Progress on finding a wanted net spin moment per atom among crystals of four elements

We search 13 crystals of four elements for one with a net spin moment per atom of 0.573 μB, within 0.030 μB, and calculate the net spin moment per atom with PBEsol in VASP for one candidate at a time. The following table collects the mean nearest-neighbour distance of the candidates from earlier calculations.

| candidate | structure | mean nearest-neighbour distance (Å) |
|---|---|---|
| ZnFeNiPb | P4mm | 2.591 |
| CoNiRhRu | Pc | 2.480 |
| TiCr2MoN4 | Pmm2 | 2.054 |
| TiNi6Si3Ge3 | P-6m2 | 2.393 |
| Ti2FeSeS2 | C2 | 2.413 |
| CrPb2TeSe2 | P3m1 | 2.804 |
| KCrCuN2 | P-4m2 | 2.126 |
| Ti2TaRuO8 | Pmmm | 1.966 |
| Ba2MnMoO6 | Fm-3m | 2.143 |
| MnNi9PtRu | P4mm | 2.481 |
| MnAlFePt | F-43m | 2.545 |
| Mg3FeSi2O8 | Pmc2_1 | 1.762 |
| Hf4NbCrN6 | P-3m1 | 2.185 |

For crystals of four elements, earlier results show that the net spin moment per atom mostly rises with the mean nearest-neighbour distance, with a larger mean nearest-neighbour distance giving a larger net spin moment per atom. This steers the search. Our first calculation, for Hf4NbCrN6, yields a net spin moment per atom of 0.149 μB. We are below the target and move to a larger mean nearest-neighbour distance: ZnFeNiPb, at 2.591 Å, yields 0.652 μB. A linear estimate from the last two results suggests a mean nearest-neighbour distance of roughly 2.527 Å. The closest remaining candidate is MnAlFePt, with 2.545 Å, whose calculation yielded 1.006 μB. The result for MnAlFePt moves away from the target, against the rule of thumb, so mean nearest-neighbour distance does not decide everything. We continue the search. We are above the target and move to a smaller mean nearest-neighbour distance: TiNi6Si3Ge3, at 2.393 Å, yields 0.037 μB. The linear estimate through the last two points is a mean nearest-neighbour distance of 2.477 Å. The nearest candidate still open is CoNiRhRu, with 2.480 Å. The result is 0.562 μB. With this result the crystal matches 0.573 μB, and the search stops after five runs.